Aim: the biaxial strain in the (11-20) plane that brings the volume per atom of Cd4Hg2Se5S (P3m1) to 28.799 Å³, within 0.030 Å³. Method: PBE+D3 in CP2K. The set of settings I can compute is fixed to -0.8, 0, +0.8 and +1.6 %, and no other setting can be checked.

Run 1 is at 0 %. It gives 28.622 Å³. The last run left the value too low. Given that stretching a crystal usually gives it more volume, the next setting should be +0.8 %. With it I get 28.800 Å³. That meets the target of 28.799 Å³ within the tolerance, and the search ends after two runs. Interpolating between the runs, I would expect exactly 28.799 Å³ at about +0.796 %.